Which of the crystals that contain tin has the effective electron mass we want

We search 11 crystals that contain tin for an effective electron mass of 0.209 mₑ, within 0.005 mₑ, calculating one candidate at a time with BLYP in SIESTA. The structures we start from come out of an earlier relaxation with PBEsol, not with the method used here.

Here is the minimum direct gap for each candidate, taken from earlier calculations.

| candidate | structure | minimum direct gap (eV) |
|---|---|---|
| Hf3Sn3N8 | R3 | 1.331 |
| SiSn3O8 | Pmmm | 0.953 |
| HfSn3O8 | Pmmm | 1.426 |
| Si4SnC5 | I-4m2 | 1.495 |
| Mg2SnO4 | P-3m1 | 2.224 |
| NaSn2BiO6 | Cmm2 | 1.842 |
| Si3SnO8 | Pmmm | 3.029 |
| KLaSn2O6 | P4/mmm | 1.804 |
| Si2GeSnO8 | Imm2 | 2.541 |
| GeSn3O8 | Pmmm | 0.525 |
| HfSnO4 | P-4m2 | 2.013 |

We lean on a trend from earlier results. In crystals that contain tin, the ones with a larger minimum direct gap mostly show a larger effective electron mass, and that tells us where to look.

Our first calculation, for HfSn3O8, gives an effective electron mass of 0.247 mₑ.

Too high. We move to a smaller minimum direct gap and take SiSn3O8, whose minimum direct gap is 0.953 eV. It gives 0.209 mₑ.

That matches what we want, so this crystal is our answer.